Selecting from crystals of space group R3 that contain selenium by effective hole mass

Among 9 crystals of space group R3 that contain selenium, which one has an effective hole mass of 1.346 mₑ (within 0.040 mₑ)? We compute candidates singly with r2SCAN in VASP.

From earlier calculations we already know the band gap of every candidate. The table collects these values.

| candidate | band gap (eV) |
|---|---|
| LuAlGa2Se6 | 0.773 |
| K6NbVSe8 | 1.580 |
| K6NbSbSe8 | 1.883 |
| Sc2GaInSe6 | 1.317 |
| K6NbAsSe8 | 1.770 |
| RhIr3Sb4Se4 | 1.151 |
| K6NbPSe8 | 2.241 |
| ZnCd5Se4S2 | 1.333 |
| Zn5CdSe4S2 | 1.764 |

Earlier results on crystals of space group R3 that contain selenium guide the search. In that group, crystals whose band gap is larger mostly have a larger effective hole mass.

K6NbSbSe8 comes first. Its effective hole mass is 1.396 mₑ.

Since the value is too high, we choose K6NbAsSe8, with a smaller band gap of 1.770 eV, and obtain 1.307 mₑ.

With this the target 1.346 mₑ is reached, and this crystal is our answer. The search uses two runs.